## Screening of crystals of space group C2/m for a given volume per atom

Which of 8 crystals of space group C2/m has a volume per atom of 13.325 Å³, within 0.400 Å³? Candidates are run in turn with HSE06 in the unnamed plane-wave code. For guidance, the mean atomic mass of each candidate is known and tabulated here.

```json
[
  {"candidate": "In2O3", "mean atomic mass (u)": 55.5},
  {"candidate": "SrC2", "mean atomic mass (u)": 37.2},
  {"candidate": "In2Se3", "mean atomic mass (u)": 93.3},
  {"candidate": "TiMoSi4", "mean atomic mass (u)": 42.7},
  {"candidate": "MgTa2O6", "mean atomic mass (u)": 53.6},
  {"candidate": "In2S3", "mean atomic mass (u)": 65.2},
  {"candidate": "Zn2SeS", "mean atomic mass (u)": 60.4},
  {"candidate": "FeRu5Sn6", "mean atomic mass (u)": 106.1}
]
```

Guiding rule, from earlier results for crystals of space group C2/m: the mean atomic mass and the volume per atom mostly rise together, so a higher mean atomic mass points to a larger volume per atom. Run 1: Zn2SeS, 17.707 Å³. Since the result is above target, TiMoSi4 is chosen for its lower mean atomic mass of 42.7 u. It gives 13.592 Å³. That matches the target of 13.325 Å³, so this crystal is the one sought. The search is complete after two runs.